### Finding the thickness of a film with (100) faces that gives GeO2 (rutile) the wanted minimum direct gap

Using r2SCAN in the unnamed plane-wave code, we look for the thickness of a film with (100) faces at which the minimum direct gap of GeO2 (rutile) equals 2.757 eV to within 0.040 eV. Keep in mind that calculations are available only at 4.4, 8.9, 13.3 and 17.7 Å, so the answer has to be one of these settings.

Starting at 8.9 Å, we find 3.018 eV.
Since the result lies above the target and a single run shows no trend, we add a run at 17.7 Å. It gives 2.735 eV.
This meets the target of 2.757 eV within the tolerance, so no further runs are needed.